# Shear modulus across crystals of three elements and choice of a crystal with the wanted value

Here the question is which of 11 crystals of three elements reaches a shear modulus of 69.73 GPa within 4.00 GPa, answered by calculating one candidate at a time with PET-OMat-S in UPET.

Listed below is the volume per atom for each candidate, as known from earlier calculations.

| candidate | structure | volume per atom (Å³) |
|---|---|---|
| Al3In2As5 | R3m | 25.844 |
| MnSiO4 | Cmmm | 8.832 |
| Co2Sn3Pb | Fmm2 | 19.253 |
| HfNiSi2 | Pmn2_1 | 14.212 |
| Mg2In3Ag3 | P-6m2 | 21.028 |
| Hf2TaC3 | P-3m1 | 12.040 |
| Zr2TaN3 | I4/mmm | 11.665 |
| GaIr2Ge | Pmc2_1 | 15.499 |
| Ag2PSe | R-3m | 19.316 |
| MgNbPt2 | P4/mmm | 16.171 |
| K6AsP | P-6m2 | 37.449 |

For crystals of three elements, earlier results indicate that the shear modulus is mostly lower where the volume per atom is larger. This relation was used to choose candidates.

To begin, K6AsP is taken, giving a shear modulus of 5.67 GPa.

Below target. Next is Al3In2As5, chosen for its smaller volume per atom (25.844 Å³), with the result 32.22 GPa.

Next, MnSiO4 is chosen, since its volume per atom of 8.832 Å³ lies nearest to 9.448 Å³, where a straight line through the last two results meets the target. It gives 123.14 GPa.

Joining the last two results by a straight line gives an estimated volume per atom of about 18.826 Å³, and Co2Sn3Pb, with 19.253 Å³, is the closest candidate left. Its result is 44.70 GPa.

A straight line through the last two results puts the target at a volume per atom of about 15.928 Å³. Of the remaining candidates, MgNbPt2 comes nearest (16.171 Å³) and gives 85.11 GPa.

Based on the results so far and the rule guiding the search, the sought crystal should have a volume per atom between 16.171 Å³ and 19.253 Å³. None of the untried candidates falls in this interval, so the search ended without a match after five runs. The closest result was that of MgNbPt2, at 85.11 GPa.